## Searching crystals that contain lutetium for a chosen mean nearest-neighbour distance

Candidate by candidate, PBEsol calculations in SIESTA 5.4.2 test 10 crystals that contain lutetium for a mean nearest-neighbour distance within 0.03 Å of 1.79 Å.

Below, each candidate appears with its known mean atomic mass.

```
candidate   structure  mean atomic mass (u)
LuVGe4           F222                  86.1
Lu3InC          Pm-3m                 130.3
Lu2O3            R-3c                  79.6
Lu3CuTe2S3      P-62m                 104.4
Lu4GeSnTe2        I-4                 143.3
LuYAl6         P4/mmm                  53.2
LuTe          WC type                 151.3
Ba2LuSbO6       Fm-3m                  66.7
LaLuO3         P2_1/m                  72.4
LuScSiGeO7         P1                  39.3
```

For crystals that contain lutetium, earlier results link the two properties: where the mean atomic mass is higher, the mean nearest-neighbour distance is mostly larger too. That pattern steers the search.

1. The search starts with LuTe. Its mean nearest-neighbour distance is 3.02 Å.
2. Too high. We turn to LuScSiGeO7, whose mean atomic mass is lower at 39.3 u, and obtain 1.77 Å.

This crystal fits the target, and the search finishes after two runs.